At which biaxial strain in the (001) plane does the electronic permittivity of Ga2O3 (C2/m) reach 4.160, within 0.002? Calculations with PBEsol in the unnamed plane-wave code answer this. Calculations can be done at -2, -1, 0, +1 and +2 % and at no other setting.

At -2 %, the first run gives 4.154. A value that is too low at the outermost setting leaves a single direction open. The search therefore continues with -1 % and obtains 4.159. This agrees with 4.160 to within the tolerance, and the search is complete.